**Adjusting the biaxial strain in the (0001) plane to obtain the required in-plane stress in CdS (wurtzite)**

For CdS (wurtzite), the biaxial strain in the (0001) plane is sought at which the in-plane stress equals -1.00 GPa within 0.20 GPa. The search uses Stillinger-Weber as implemented in LAMMPS 22 Jul 2025. The set of permitted settings is limited to -1.5, -0.75, +0.75 and +1.5 %, and any run must use one of these.

At +1.5 %, the starting point, the result is 1.98 GPa. It is known that more stretching needs more tensile stress. With the present value too high, the search therefore moves to -0.75 %, which returns -1.06 GPa. This is within tolerance of the target, so the search ends here.